The search concerns Mg2ZnCdO4 (Pm) and asks which share of O replaced by S brings its longitudinal speed of sound to 5.60 km/s, within 0.04 km/s. The answer is obtained from PBEsol calculations in VASP 6.6.1. Calculations are available only at 0, 25, 50, 75 and 100 %.

The first run, at 50 %, gives 5.32 km/s.

Since the result falls short of the target and the direction of the dependence is not yet known, a further run follows at 0 %. The result there is 5.99 km/s.

A straight line through the last two runs reaches the target at about 29 %. The nearest available setting lies at 25 %, where the result is 5.63 km/s.

This satisfies the tolerance. The search therefore ends, having required three runs in total.

For reference, all runs are collected in the table below in chronological order.

```
share replaced (%)  longitudinal speed of sound (km/s)
50                                                5.32
0                                                 5.99
25                                                5.63
```